### On the ionisation energy of films with (010) faces that contain sulfur and the choice of a crystal with a set value

Which of 13 films with (010) faces that contain sulfur comes to an ionisation energy of 4.718 eV, within 0.090 eV, was determined through successive HSE06@PBE calculations in GPAW, one candidate per run. Before the calculations, the structures were relaxed with LDA.

Values of the band gap from earlier calculations are available for all candidates and are given in the table.

| candidate | crystal structure | film | band gap (eV) |
|---|---|---|---|
| HfSnS3(010) | Pnma | 3.7 Å | 2.984 |
| La2S3(010) | Pnma | 6.1 Å | 2.987 |
| PdPtSe2S2(010) | P2_1/c | 5.6 Å | 0.597 |
| Na2SO4(010) | Fddd | 11.9 Å | 6.365 |
| MgZn2S3(010) | Cc | 17.2 Å | 3.908 |
| ZnHg2Te2S(010) | – | 13 Å, S at the surface | 0.918 |
| ZnCd2SeS2(010) | Cm | 8.0 Å | 2.788 |
| Pb2SeS(010) | C2/m | 8.4 Å | 1.680 |
| GeSnS2(010) | Cm | 5.8 Å | 0.526 |
| Zn3SeS2(010) | Cc | 17.2 Å | 3.379 |
| K2PtS2(010) | Immm | 6.9 Å | 2.447 |
| ZrPbS3(010) | Pnma | 3.7 Å | 3.255 |
| Ge5Te4S(010) | Cm | 8.1 Å | 0.985 |

In earlier results for films with (010) faces that contain sulfur, the band gap and the ionisation energy mostly rise together, and this relation guided which candidate came next.

For ZrPbS3(010), the first crystal calculated, the ionisation energy is 6.706 eV.

The value being too high, the search turns to GeSnS2(010), which has a smaller band gap (0.526 eV). Its calculated value is 4.305 eV.

A straight line through the last two results puts the target at a band gap of about 0.995 eV. Of the remaining candidates, Ge5Te4S(010) comes closest with 0.985 eV, and it gives 4.766 eV.

Its result meets the target of 4.718 eV within the tolerance, which identifies it as the crystal sought.